## Screening crystals that contain platinum by maximum zone-centre phonon frequency without LO shift

Target: a maximum zone-centre phonon frequency without LO shift of 235.3 cm⁻¹, within 10.0 cm⁻¹. Candidates: 12 crystals that contain platinum. Each is calculated in turn with MACE-MPA-0, using MACE 0.3.16. From earlier calculations, the candidates have the following mean nearest-neighbour distances:

```
candidate           mean nearest-neighbour distance (Å)
Fe5Pd3Pt2 (R-3m)                                  2.623
Fe2CoNi2Pt3 (Pmmm)                                2.609
Fe2PtRu (P4/mmm)                                  2.606
VPt4Ge (P-6m2)                                    2.579
Pt6Si2Ge (P31m)                                   2.446
AuPdPtSn (F-43m)                                  2.837
Na4PtO4 (I4/m)                                    2.117
AgPtRhBi (F-43m)                                  2.880
PdPt (P4/mmm)                                     2.777
Mn2FeNi4Pt (P4mm)                                 2.525
CoPtSiGe (P2_1/m)                                 2.359
CoPtSiGe (Pm)                                     2.357
```

For crystals that contain platinum, a larger mean nearest-neighbour distance has mostly gone with a lower maximum zone-centre phonon frequency without LO shift in earlier results, and the choice follows this.

Fe5Pd3Pt2 is calculated first and gives 190.0 cm⁻¹. The value falls short of the target, so the choice moves to a smaller mean nearest-neighbour distance. Mn2FeNi4Pt (2.525 Å) gives 233.9 cm⁻¹. The search is over: this is the crystal sought. Total: two runs.